Tuning CuPtSeO (R3m) to a chosen Fermi velocity by varying the biaxial strain in the (10-10) plane

The question here is at which biaxial strain in the (10-10) plane the Fermi velocity of CuPtSeO (R3m) reaches 3.92 ×10⁵ m/s, within 0.01 ×10⁵ m/s. We answer it with PBEsol calculations in Quantum ESPRESSO. Runs can be done at -1.5, -1, -0.5 and 0 %, but not at any setting in between or beyond.

We start at 0 % and get 3.82 ×10⁵ m/s. Starting at one end of the range gave a value below what we want. From here the search can only go one way, so we try -1 %. The result is 3.88 ×10⁵ m/s. A linear estimate from the last two runs points to about -1.67 %. We use -1.5 %, the nearest setting we can run, and obtain 3.92 ×10⁵ m/s. That falls close enough to 3.92 ×10⁵ m/s, and the search is done.